Searching among crystals that contain molybdenum for a given formation energy

Which of 10 crystals that contain molybdenum has a formation energy of −0.65 eV/atom, within 0.03 eV/atom? The formation energy is calculated with PBE+D3(BJ) in VASP 6.6.1, one candidate at a time. Earlier calculations give the volume per atom for every candidate. The values are as follows.

```
candidate    structure  volume per atom (Å³)
NbW2MoSe8         Pmm2                 20.08
TaMoBr2N2        P-6m2                 15.03
W2MoS6              Cm                 17.31
TiWMoS6             Cm                 17.39
Mo2TeSe2S         P3m1                 20.10
ZrMo3Te5Se3         Pm                 23.21
Mo2PTe2           R-3m                 20.93
VWMo2S8           P3m1                 17.10
VWMo2TeO7           Cm                 13.15
Ti2Mo2Se5S3       P3m1                 19.33
```

Earlier results for crystals that contain molybdenum show that those with a larger volume per atom mostly have a higher formation energy. This guides the choice. For the first candidate, Mo2PTe2, the calculated formation energy is −0.19 eV/atom. The value lies above the target. Next comes TiWMoS6, which has a smaller volume per atom, namely 17.39 Å³, and gives −1.05 eV/atom. The last two results, taken on a straight line, point to a volume per atom near 19.04 Å³. The next candidate is therefore Ti2Mo2Se5S3, at 19.33 Å³, which gives −0.93 eV/atom. Since the value is too low, the search moves to a larger volume per atom. Mo2TeSe2S, with 20.10 Å³, gives −0.63 eV/atom. This is the crystal sought. The search ends after four runs.